The question here is which biaxial strain in the (001) plane gives TaNbW2 (Pmmm) a density of 15.9 g/cm³, within 0.1 g/cm³. I calculated it with SG4 in VASP 6.6.1. Runs are possible at -1.5, 0, +1.5 and +3 % and at no other settings.

I started at 0 %, which gives 16.1 g/cm³.

The result so far is too high. Since stretching a crystal usually lowers its density, I moved to +3 %, which gives 15.7 g/cm³.

From a linear estimate over the last two runs, the target should be near +1.5 %. The nearest setting I can use is +1.5 %: 15.9 g/cm³.

That is close enough to 15.9 g/cm³, so I ended the search here.